### Finding the biaxial strain in the (001) plane that gives GaP (zinc blende) the wanted volume per atom

At what biaxial strain in the (001) plane does the volume per atom of GaP (zinc blende) come to 20.42 Å³ (within 0.05 Å³)? To find out, we ran PBEsol calculations in VASP. Only a fixed set of settings is available for runs, namely -1.5, 0, +1.5 and +3 %.

The first result, at 0 %, is 20.07 Å³. So far the result is too low. The physics helps here: stretching a crystal usually gives it more volume. Following that, we go to +3 %, which gives 20.71 Å³. A linear estimate from the last two runs gives about +1.6 %. The nearest setting we can use is +1.5 %, and it gives 20.40 Å³. With that, the result is inside the tolerance and no further runs are needed.